We looked for the strain along [110] under uniaxial stress that brings the density of SiO2 (P2_13) to 2.23 g/cm³, with a tolerance of 0.01 g/cm³, using PBEsol in VASP. Our choice was restricted to the settings we could actually run, which were -2.4, -1.2, 0, +1.2 and +2.4 %.

We started at +1.2 % and got 2.12 g/cm³. Since stretching a crystal usually lowers its density and our value was too low, it made sense to try 0 % next. That run gave 2.16 g/cm³. From a straight line through the last two runs we expect the target at about -2.1 %. The nearest setting is -2.4 %, giving 2.23 g/cm³. This meets the target of 2.23 g/cm³ within the tolerance, which ends the search.